This search targets a band gap of 2.83 eV (within 0.01 eV) for LaHfNO2 (I2_12_12_1), varying the strain along [100] under uniaxial stress. All runs use r2SCAN in VASP 6.6.1. Runs can be performed at -1, -0.5, 0, +0.5 and +1 %, but not at any intermediate setting.

A first run at 0 % gives 2.87 eV. The value is above the target. A second run at +1 % is needed to find the direction, and gives 2.78 eV.

The last two runs suggest, on a straight line, a setting of about +0.44 %. We use +0.5 % and get 2.83 eV. This is within the tolerance, so the search ends here after three runs.